The aim of this part of the work was to locate the biaxial strain in the (001) plane for which the density of SiGeSn2O8 (Immm) equals 5.850 g/cm³ within a tolerance of 0.020 g/cm³. The calculations were carried out with PBE in GPAW. Since runs are possible only at 0, +1, +2 and +3 %, the answer is restricted to these values.

We began at 0 %, where the calculation yields 6.054 g/cm³.
It is known that stretching a crystal usually lowers its density. As the current result was too high, this pointed to +1 % as the next setting, and the run there gave 5.949 g/cm³.
A straight line through the last two results reaches the target at about +1.9 %. The nearest available setting is +2 %, which gives 5.846 g/cm³.
This is close enough to the target of 5.850 g/cm³ to fall within the tolerance, which ended the search.